This section looks for the number of layers that gives GeSe (Pnma) a minimum direct gap of 1.16 eV, within 0.01 eV. All runs use r2SCAN+rVV10 in VASP 6.6.1. The structures used here come from an earlier relaxation with rev-vdW-DF2. Calculations are available only at 1, 2, 3 and 4 layers.

Run 1 is at 1 layer and gives 1.26 eV. A value that is too high came from the first run. That run used a setting at the end of the range. The remaining candidates all lie on one side. 2 layers comes next. The result is 1.16 eV. This value is close enough to the target. The search is complete.